Calculations with SIESTA 5.4.2, using PBEsol, are employed to determine the thickness of a film with (11-20) faces at which the minimum direct gap of ZnCdO2 (R3m) equals 0.86 eV to within 0.02 eV. Calculations are, however, available only at 5, 6.7, 8.4 and 10.1 Å, so the answer must be drawn from these settings alone.

At 10.1 Å, the calculation yields 0.78 eV. At the extreme setting tried first, the value came out too low. This leaves only the settings on one side of it, and of these 6.7 Å is the next to be tried, yielding 1.04 eV. The results at 6.7 Å and 10.1 Å fall on either side of the target. A run at the intermediate setting 8.4 Å gives 0.87 eV. With the target met to within the tolerance, nothing further is required.